Among 14 crystals that contain iron, I looked for one with a net spin moment per atom of 0.304 μB to within 0.060 μB, running vdW-DF-cx in SIESTA on one candidate after the other. These runs start from structures that had already been relaxed with PBEsol.

Earlier calculations already provide the density of states near the Fermi level of all candidates:

| candidate | structure | DOS within 0.2 eV of the Fermi level (states/eV per atom) |
|---|---|---|
| Fe2O3 | R-3c | 0.79 |
| Fe5CoNi2 | Cmm2 | 1.05 |
| GaFe2Sb | Pmn2_1 | 0.63 |
| Fe2CoNi | Heusler | 1.47 |
| MnFeBi2O6 | R3 | 0.40 |
| FeCo2Pd | P4/mmm | 0.92 |
| FeMoB | P-62m | 0.56 |
| Fe4Ru | Fmmm | 0.97 |
| Sr2FePbO6 | I4/m | 0.25 |
| Fe2TeSe | Pmmn | 1.03 |
| MnFeCoNi | Pmm2 | 1.22 |
| Mn2FeNi3 | Pmmm | 1.25 |
| FePt | CsCl type | 1.40 |
| Ba2FePbO6 | Fm-3m | 0.12 |

The choice follows a trend seen in earlier results for crystals that contain iron: those with a higher density of states near the Fermi level mostly have a larger net spin moment per atom as well.

The first candidate is FeCo2Pd, with a net spin moment per atom of 1.601 μB.

Too high. The next candidate is Ba2FePbO6, whose density of states near the Fermi level is lower at 0.12 states/eV per atom, and it gives 0.338 μB.

With this result inside the tolerance, the search is complete after two runs.